We screen 9 crystals of space group P2/m for a longitudinal speed of sound of 5.668 km/s, allowing 0.200 km/s, with sequential PET-OMat-S calculations in UPET 0.3.1. The following table collects the mean nearest-neighbour distance of each candidate as obtained in earlier calculations.

```
candidate,mean nearest-neighbour distance (Å)
Sc2AlIn3N6,2.219
SrZrZn4Sb4,2.803
TiNb2N3,2.167
Ta7W,2.823
NaCrMoS4,2.466
TaW7,2.754
NbCrMo2N4,2.139
CrMoSb4,2.721
Hf5NbN6,2.239
```

The choice of candidates follows a trend seen in earlier results for crystals of space group P2/m. In these, a larger mean nearest-neighbour distance usually comes with a lower longitudinal speed of sound.

SrZrZn4Sb4 comes first, with a calculated longitudinal speed of sound of 3.342 km/s. Since the result is too low, the next candidate has a smaller mean nearest-neighbour distance. NaCrMoS4 (2.466 Å) gives 4.140 km/s. This is too low, so we turn to a crystal with a smaller mean nearest-neighbour distance: Sc2AlIn3N6, with a mean nearest-neighbour distance of 2.219 Å, gives 6.989 km/s. The value exceeds the target. We therefore choose Hf5NbN6, whose mean nearest-neighbour distance is larger at 2.239 Å, and obtain 5.805 km/s. The calculation for Hf5NbN6 gives 5.805 km/s and thus meets the target.